# Screening crystals that contain silver for a chosen volume per atom

Goal: among 12 crystals that contain silver, find one whose volume per atom is 22.158 Å³ within 0.500 Å³. Calculations use PBE in the unnamed plane-wave code, one crystal at a time. The table lists the known mean atomic mass of every candidate.

```
candidate    structure  mean atomic mass (u)
In4Ag3            Amm2                 111.8
Al8Cu2AgAu        C222                  54.0
ZnIn2Ag        Heusler                 100.7
AgInTe2          I-42d                 119.5
LaAgO2        I4_1/amd                  69.7
Co9Ag             Amm2                  63.8
LiLa2MgAg4      P4/mmm                  92.6
CoAgGe2         Pmn2_1                  78.0
La4MgIn3Ag8      Pm-3m                 111.7
AgBiO2            R-3m                  87.2
CsYAg8            C2/m                 108.5
CuAgAs2Te2      Pmn2_1                  96.1
```

For crystals that contain silver, those with a higher mean atomic mass mostly have a larger volume per atom. We use this to choose the next candidate.

The search begins with Co9Ag. The result is 11.571 Å³. Too low. Next is ZnIn2Ag, whose mean atomic mass is higher, at 100.7 u. The result is 21.997 Å³. That matches 22.158 Å³. The search ends after two runs.